### Which of the crystals that contain cadmium has the wanted band gap

Among 12 crystals that contain cadmium, we looked for one with a band gap of 2.595 eV, within 0.080 eV. The band gap was calculated with HSE06 in VASP, candidate by candidate. Before these calculations, the structures were relaxed with PBEsol.

For each candidate, the mean atomic mass was known in advance. The table gives it.

```
candidate       structure  mean atomic mass (u)
ZrTiCd2O6              R3                 45.99
Mg2Cd2TeSeS2           Pm                 68.02
Cd2Ge2As3P             C2                 78.23
MgCdTe2             P-4m2                 97.98
Zn2Cd2TeSe3            Pm                 90.01
Cd2Cu3AgGe2Te8         C2                105.59
MgCdSe2             I-42d                 73.66
Zn3Cd3TeSe3S2          Cm                 80.17
Cd3Te2Se           I4/mmm                111.90
Zn3Cd2SeS4            R3m                 62.82
Mg3CdO4             Pm-3m                 31.17
CdPbS2             Pmn2_1                 95.93
```

We relied on a trend seen in crystals that contain cadmium. Where the mean atomic mass was higher, the band gap was mostly smaller. The next candidate was picked on that basis. We started with Mg3CdO4. It gave 2.698 eV. Above the target. A crystal with a higher mean atomic mass was needed. We took ZrTiCd2O6 (45.99 u), which gave 3.813 eV. The result for ZrTiCd2O6 moved away from the target. This went against the rule of thumb. So mean atomic mass was not all that counted. The search went on. Since the value exceeds the target, the next candidate should have a higher mean atomic mass. I chose MgCdSe2 (73.66 u) and obtained 2.587 eV. This was the crystal we were looking for. The search stopped.